The aim was a maximum gap near the Fermi level of 4.791 eV for HfO2 (Pca2_1), with a tolerance of 0.020 eV, reached by varying the share of Hf replaced by Y. All runs were done in the unnamed code at the r2SCAN level. Runs were available for 0, 6.25, 12.5 and 25 %, and only for these.

A first run was made at 0 %. It gave 4.943 eV. With the first run at the end of the range and its value too high, only one direction was left to search. The run at 6.25 % followed and returned 4.880 eV. Taking a straight line through the previous two runs, the target lay at about 15.1 %. 12.5 % was the nearest setting available and gave 4.804 eV. The search ended here, since the result was within the tolerance.

All runs are collected in the table below, in the sequence in which they were performed.

| share replaced (%) | max. gap near the Fermi level (eV) |
|---|---|
| 0 | 4.943 |
| 6.25 | 4.880 |
| 12.5 | 4.804 |